Target: density of MoS2 (R3m) at 4.91 g/cm³ ± 0.01 g/cm³. Variable: strain along [1-100] under uniaxial stress. Method r2SCAN+D3(BJ), program unnamed. Runs are available only at -2, -1, 0, +1 and +2 %.

Start at 0 %. Result: 4.97 g/cm³. The result is too high, and stretching a crystal usually lowers its density. That points to +1 %, which was run next and gives 4.94 g/cm³.

Estimate by straight line: +2.0 %. Next run at +2 %: 4.91 g/cm³. The result is close enough to 4.91 g/cm³. Search ends.